At what biaxial strain in the (010) plane does TaReTe2S2 (Imm2) reach a density of 8.55 g/cm³, within 0.02 g/cm³? To find out, I run calculations with PBEsol in VASP. The setup allows runs at -1.5, 0, +1.5 and +3 %, with no settings in between or beyond these.

Starting at +1.5 %, the calculation gives 8.44 g/cm³.
The value so far is too low. Since stretching a crystal usually lowers its density, the next run moves to -1.5 %, which gives 8.67 g/cm³.
From the last two runs, a linear estimate gives +0.1 %. The closest setting available is 0 %, and it gives 8.55 g/cm³.
The result is within the tolerance, so no further runs are needed. The search took three runs in total.

The runs described so far are listed below in the order in which they were done.

| strain (%) | density (g/cm³) |
|---|---|
| 1.5 | 8.44 |
| -1.5 | 8.67 |
| 0 | 8.55 |